Runs with r2SCAN in VASP 6.6.1 are used to find the strain along [100] under uniaxial stress at which Al3Ni2Pt (Fmm2) has a density of 8.21 g/cm³, to within 0.01 g/cm³. Calculations are available only at the following settings: -2.4, -1.2, 0, +1.2 and +2.4 %.

The first setting tried is 0 %, and the value there is 8.16 g/cm³. The next run uses -1.2 % and gives 8.21 g/cm³. This choice follows from the value so far being too low, since stretching a crystal usually lowers its density. That is close enough to 8.21 g/cm³, and no further runs are made. In total two runs were needed.